## Searching among crystals that contain phosphorus for a chosen density

We look for a crystal with a density of 3.04 g/cm³, within 0.10 g/cm³, among 11 crystals that contain phosphorus. Each candidate is calculated separately with WC, using Quantum ESPRESSO. The following table lists the candidates together with their known mean atomic mass.

| candidate | mean atomic mass (u) |
|---|---|
| LiCdP (half-Heusler) | 50.1 |
| GaAlP2 (P4/mmm) | 39.7 |
| CsK2P (Heusler) | 60.5 |
| SnP (rock salt) | 74.8 |
| InP (zinc blende) | 72.9 |
| ScAlP2 (P3m1) | 33.5 |
| InP (wurtzite) | 72.9 |
| AlInBiP (P3m1) | 95.4 |
| Al3InP4 (P-43m) | 40.0 |
| AlP (zinc blende) | 29.0 |
| GaInP2 (P3m1) | 61.6 |

Among crystals that contain phosphorus, a higher mean atomic mass has mostly gone together with a higher density in earlier results, and the search uses this as a guide.

1. For LiCdP, the first candidate, the result is 4.50 g/cm³.
2. The value is above the target. The next candidate therefore has a lower mean atomic mass: AlP, at 29.0 u, gives 2.35 g/cm³.
3. Joining the last two results with a straight line points to a mean atomic mass of about 35.8 u. Among those still untried, ScAlP2 (33.5 u) is nearest, and its result is 2.41 g/cm³.
4. To raise the value toward the target, we move to a higher mean atomic mass with Al3InP4, whose mean atomic mass is 40.0 u. Its result is 3.08 g/cm³.

This is the crystal the search was looking for, so no further candidates need to be checked.